# Matching a required volume per atom within crystals of space group Im-3m that contain tellurium

To find a volume per atom of 33.6 Å³ within 0.9 Å³ among 14 crystals of space group Im-3m that contain tellurium, the candidates are calculated one by one with PBE in VASP. The table below lists each candidate together with its mean atomic mass, which is known beforehand.

```
candidate  mean atomic mass (u)
CdTe4                     124.6
Be4TeSe3                   50.1
SrTe7                     122.6
Be3Te4                     76.8
Be4Te                      32.7
Cd4Te                     115.4
As4Te3                     97.5
BiTe4                     143.9
TeO4                       38.3
Sn3Te                     120.9
Sc4Te                      61.5
HfTe4                     137.8
Hf4Te                     168.3
LaTe4                     129.9
```

The choice of candidates is guided by earlier results for crystals of space group Im-3m that contain tellurium, in which a higher mean atomic mass mostly coincides with a larger volume per atom. For Sc4Te, the first candidate, the calculation gives 29.1 Å³. This result is too low, so the next candidate has a higher mean atomic mass: Be3Te4, with 76.8 u. It gives 21.4 Å³. The result for Be3Te4 moved away from the target, against the rule of thumb, so the mean atomic mass does not account for everything. The search continues. To raise the value, the next candidate is BiTe4, with a higher mean atomic mass of 143.9 u. Its result is 37.9 Å³. A straight line through the previous two results reaches the target at a mean atomic mass of about 126.4 u. Calculating CdTe4, the closest remaining candidate at 124.6 u, gives 33.7 Å³. This crystal fulfils the condition, which concludes the search.